Locating a given mean nearest-neighbour distance among crystals of space group C2/m that contain sulfur

The question addressed was which of 13 crystals of space group C2/m that contain sulfur would have a mean nearest-neighbour distance of 2.389 Å with a tolerance of 0.010 Å. Calculations with rev-vdW-DF2 in VASP 6.6.1 were performed on one candidate at a time.

The mean atomic mass of each candidate was already known and is listed in the following table.

```
candidate    mean atomic mass (u)
PdSb2S6                        60
Cd3Bi2S2Cl8                    74
TiPS3                          35
Sb2TeSeS                       96
VMoS4                          46
Zn3Bi2S2Cl8                    64
Pt2SnS6                        78
PtReS4                         85
Hf2VTe2S4                      88
CoAsS3                         46
Pt3SnS8                        80
W2Se3S                        106
Hg3Bi2S2Cl8                    91
```

In earlier results for crystals of space group C2/m that contain sulfur, crystals whose mean atomic mass was higher mostly also had a larger mean nearest-neighbour distance. Candidates were chosen with this in mind.

1. Hf2VTe2S4 was calculated first, and its mean nearest-neighbour distance was found to be 2.546 Å.
2. To lower the result, a candidate with a lower mean atomic mass was selected, namely Zn3Bi2S2Cl8 (64 u). It gave 2.559 Å.
3. The outcome for Zn3Bi2S2Cl8 did not follow the rule of thumb, showing that the mean atomic mass was only a partial guide, and the search continued. As the value exceeded the target, the next candidate was VMoS4, whose mean atomic mass was lower at 46 u. The result was 2.361 Å.
4. To raise the result, a candidate with a higher mean atomic mass was selected, namely PdSb2S6 (60 u). It gave 2.389 Å.

With this result the search was complete, as the crystal met the target.